Among 10 crystals of space group C222, we look for one with a band gap of 2.46 eV within 0.20 eV. The band gap is calculated for one candidate at a time with PBEsol in GPAW 26.7.0. Structure relaxation had been done separately with PBE.

The mean atomic mass is available for all candidates and appears in the following table.

| candidate | mean atomic mass (u) |
|---|---|
| ZrSi2O6 | 27.04 |
| CuAuSn8 | 121.02 |
| Si2SnO6 | 30.10 |
| HfSi2O6 | 36.74 |
| TiSi2O6 | 22.23 |
| Y2TaNbO8 | 48.30 |
| Ga3Sb2P | 80.61 |
| WGe2O6 | 47.23 |
| ZrHf2TiSe8 | 93.99 |
| Ge2SnO6 | 40.00 |

Earlier results for crystals of space group C222 show that those with a higher mean atomic mass mostly have a smaller band gap. This guides the choice among the candidates. The first calculation, for Si2SnO6, gives 3.15 eV. The result is above the target. A higher mean atomic mass is chosen next: Ge2SnO6, with 40.00 u, which gives 2.34 eV. This value is within the tolerance. The search ends with this crystal, after two runs.